The aim was to find which of 14 crystals of space group Pm had a transverse speed of sound of 2.203 km/s, within 0.080 km/s. The transverse speed of sound was calculated for one candidate at a time with MACE-MPA-0 in MACE.

For each candidate, the mean nearest-neighbour distance from earlier calculations is given here.

| candidate | mean nearest-neighbour distance (Å) |
|---|---|
| Ni3PdSi4 | 2.3174 |
| NiPt3Si2Ge2 | 2.4315 |
| Pt7IrSi8 | 2.4272 |
| Ti4Ni3PtSi4 | 2.4192 |
| Ca4Zr3HfS12 | 2.5875 |
| Fe3Co2Ni6Pt | 2.4906 |
| Al3Ga2InSb6 | 2.6940 |
| Ta4CoNi3Si4 | 2.3970 |
| GaIn5Sb2As4 | 2.6478 |
| Y3Sc4InN8 | 2.2903 |
| CrFe3NiPt | 2.4726 |
| Ni2Pd2Si3Ge | 2.3769 |
| NiPt5SiGe2 | 2.4310 |
| ScAl2InN4 | 1.9588 |

Among crystals of space group Pm, a larger mean nearest-neighbour distance mostly went with a lower transverse speed of sound in earlier results, and the search made use of this.

The first calculation, for Pt7IrSi8, gave a transverse speed of sound of 2.424 km/s.

The result was above the target, and the next candidate was chosen with a larger mean nearest-neighbour distance. This was CrFe3NiPt (2.4726 Å), which gave 2.087 km/s.

The straight line through the two latest results met the target at a mean nearest-neighbour distance of about 2.4570 Å, and NiPt3Si2Ge2, at 2.4315 Å, was the nearest candidate left. It gave 2.228 km/s.

With this, the crystal matching 2.203 km/s had been found, after three runs.